**Finding a crystal with a chosen formation energy among crystals that contain aluminium**

The task is to find, among 10 crystals that contain aluminium, a crystal with a formation energy of -0.262 eV/atom to within 0.020 eV/atom. Each candidate is calculated in turn with PBEsol in the unnamed code. Earlier calculations provide the mean nearest-neighbour distance for every candidate, as summarised below.

```
candidate   structure  mean nearest-neighbour distance (Å)
Al5Co          I4/mcm                               2.4886
AlGa2InSb4        R3m                               2.6697
ScAlO3           R-3c                               1.9107
AlBPN            Pmm2                               1.7807
AlAuTe2         I-42d                               2.6584
AlCu3           Pm-3n                               2.3659
HfAlWC            R3m                               2.3119
ZrAl4Cu          Cmme                               2.5660
AlSb             Cmcm                               2.7973
TiAl4Mo          C2/m                               2.6333
```

For crystals that contain aluminium, earlier results indicate that the formation energy is mostly higher where the mean nearest-neighbour distance is larger, and the search made use of this.

Starting with ScAlO3, the calculated formation energy is -3.267 eV/atom.

The value falls short of the target, so the next candidate has a larger mean nearest-neighbour distance. This is AlSb, with 2.7973 Å, and it gives 0.022 eV/atom.

The straight line through the last two points reaches the target at a mean nearest-neighbour distance near 2.7207 Å, and AlGa2InSb4, whose mean nearest-neighbour distance of 2.6697 Å is closest among those left, yields -0.092 eV/atom.

Following a linear estimate of about 2.4794 Å for the mean nearest-neighbour distance, we choose Al5Co, the closest remaining candidate at 2.4886 Å, and obtain -0.271 eV/atom.

That places it within the tolerance, and the search concludes after four runs.